Here is the question. At which share of I replaced by Cl does the band gap of BaIF (P4/nmm) reach 4.144 eV, within 0.080 eV? We answer it with PBE calculations in VASP 6.6.1. One point on the geometry. The structures come from an earlier relaxation with PBEsol. Nothing between the listed points is computed. The available settings are 0, 25, 50, 75 and 100 %.

First try: 100 %. That gives 5.397 eV. With the extreme setting yielding an excessive value in the first run, the remaining candidates all lie on a single side. The subsequent calculation at 50 % returns 4.467 eV. From a straight line through the last two runs, the target sits at roughly 33 %. Running at 25 %, the closest option, gives 4.149 eV. This meets the target 4.144 eV within the tolerance. No more runs are needed.